The question for this entry: which of 11 crystals that contain chromium has a maximum atomic spin moment of 1.21 μB, within 0.03 μB? We calculate the maximum atomic spin moment with PBEsol in Quantum ESPRESSO 7.5, one candidate at a time. From earlier calculations we already know the volume per atom of every candidate. Here they are:

| candidate | volume per atom (Å³) |
|---|---|
| TiCrSb2 (P-3m1) | 20.3 |
| Na3CrF6 (P-31c) | 13.7 |
| Ti3CrN4 (P4/mmm) | 9.1 |
| TiCr4C5 (R-3m) | 8.6 |
| La2VCrO6 (R-3) | 11.6 |
| MnCr2O4 (spinel) | 10.4 |
| ZrCr2CN2 (I4mm) | 9.8 |
| TiCrN2 (Imma) | 8.9 |
| LiCrS2 (C2/m) | 14.9 |
| TaCrC2 (P4/mmm) | 10.0 |
| Cr3GaP (Pm-3m) | 15.1 |

For crystals that contain chromium, earlier results show a maximum atomic spin moment that is mostly larger where the volume per atom is larger. We let this guide which candidate to try. We start with Na3CrF6, which gives 2.35 μB. That is too high, so next we take a crystal with a smaller volume per atom: TiCr4C5, whose volume per atom is 8.6 Å³. It gives 1.22 μB. The result lies within the tolerance, so this crystal is the one we wanted.